In this part I wanted to find out at which pressure the volume per atom of SrZrFe4 (F-43m) reaches 14.46 Å³, within 0.10 Å³. To answer this I ran calculations with PBE in GPAW. Only 0, 4, 8, 12 and 16 GPa could be used as settings in my runs.

At 0 GPa, where I began, the value came out as 16.12 Å³.

The value so far was too high. Since pressure lowers the volume per atom, I moved to 8 GPa, which gave 14.89 Å³.

From a linear estimate based on the last two runs, the target should be at about 10.8 GPa. I ran the closest available setting, 12 GPa, and got 14.48 Å³.

Because this result is within the tolerance of the target, I did not need any further runs.